Searching crystals of four elements for a target transverse speed of sound

We look for a crystal among 12 crystals of four elements whose transverse speed of sound is 1.62 km/s, to within 0.07 km/s. Each candidate is calculated separately with PET-OMAD-S, using UPET. Each candidate is listed below with its mean atomic mass, which is known in advance.

```json
[
  {"candidate": "TiGeSnC", "structure": "P3m1", "mean atomic mass (u)": 62.80},
  {"candidate": "HfTi2CN2", "structure": "P3m1", "mean atomic mass (u)": 52.37},
  {"candidate": "GaIn3Te3Se", "structure": "Cm", "mean atomic mass (u)": 109.49},
  {"candidate": "GeSn2Pb4C", "structure": "P-4m2", "mean atomic mass (u)": 143.86},
  {"candidate": "In3AsPN", "structure": "P3m1", "mean atomic mass (u)": 77.39},
  {"candidate": "AlGa3SbAs3", "structure": "Cm", "mean atomic mass (u)": 72.83},
  {"candidate": "GeSnSbCl", "structure": "Amm2", "mean atomic mass (u)": 87.14},
  {"candidate": "ZnAg2GeTe4", "structure": "I-4", "mean atomic mass (u)": 108.02},
  {"candidate": "Hf4SiGe3S4", "structure": "I-42m", "mean atomic mass (u)": 90.68},
  {"candidate": "AlIn2AsN2", "structure": "I-4m2", "mean atomic mass (u)": 59.93},
  {"candidate": "SrMg2InGe", "structure": "I4mm", "mean atomic mass (u)": 64.74},
  {"candidate": "Zr3Hf3WN7", "structure": "I4mm", "mean atomic mass (u)": 77.93}
]
```

Earlier results for crystals of four elements show that those with a higher mean atomic mass mostly have a lower transverse speed of sound. This guides the choice of the next candidate.

We begin with In3AsPN. Result: 2.21 km/s. Since we are above the target, we move to a higher mean atomic mass. Hf4SiGe3S4, at 90.68 u, gives 2.91 km/s. Contrary to the rule of thumb, Hf4SiGe3S4 took us further from the target. The mean atomic mass evidently does not decide everything, and the search goes on. We are above the target and go to a higher mean atomic mass: the calculation for GeSn2Pb4C, with a mean atomic mass of 143.86 u, yields 1.22 km/s. Too low. The next candidate should have a lower mean atomic mass, so we take GaIn3Te3Se, whose mean atomic mass is 109.49 u. Result: 1.64 km/s. The search is complete: this is the crystal we were after, found after four runs.